We searched 13 crystals that contain calcium for one with a band gap of 0.95 eV, to within 0.20 eV. Candidates were calculated one after the other with r2SCAN+D3(BJ) in VASP. We did not relax the structures again. They had already been relaxed with PBEsol.

The table below lists the mean atomic mass of each candidate, which is already known.

```json
[
  {"candidate": "CaTl2Si2", "structure": "P4mm", "mean atomic mass (u)": 101},
  {"candidate": "CaH2", "structure": "Pnma", "mean atomic mass (u)": 14},
  {"candidate": "CaCdGe", "structure": "P-62m", "mean atomic mass (u)": 75},
  {"candidate": "CaMg2", "structure": "P6_3/mmc", "mean atomic mass (u)": 30},
  {"candidate": "SrCaSn2O6", "structure": "Fm-3m", "mean atomic mass (u)": 46},
  {"candidate": "CaCdPb", "structure": "P-62m", "mean atomic mass (u)": 120},
  {"candidate": "CaSnO3", "structure": "R-3", "mean atomic mass (u)": 41},
  {"candidate": "Ca2As", "structure": "I4/mmm", "mean atomic mass (u)": 52},
  {"candidate": "CaCu2SiTe4", "structure": "I-42m", "mean atomic mass (u)": 88},
  {"candidate": "SrCaO2", "structure": "P-6m2", "mean atomic mass (u)": 40},
  {"candidate": "CaCl2", "structure": "fluorite", "mean atomic mass (u)": 37},
  {"candidate": "Ca2HN", "structure": "P-3m1", "mean atomic mass (u)": 24},
  {"candidate": "Sr2CaF6", "structure": "Immm", "mean atomic mass (u)": 37}
]
```

For crystals that contain calcium, earlier results indicate that the band gap is mostly smaller where the mean atomic mass is higher. The choice of candidates follows this trend. The first candidate is Sr2CaF6, whose band gap comes out as 7.72 eV. This is too high, so the next candidate should have a higher mean atomic mass. We chose CaCdPb, with a mean atomic mass of 120 u, which gives 0.00 eV. The linear estimate based on the last two results is a mean atomic mass of about 110 u. We therefore calculated CaTl2Si2, whose mean atomic mass of 101 u is the closest among those left, and obtained 0.00 eV. This is below the target, so we turned to CaCu2SiTe4, whose mean atomic mass of 88 u is lower. Its result is 1.05 eV. This crystal satisfies the target of 0.95 eV, which ends the search.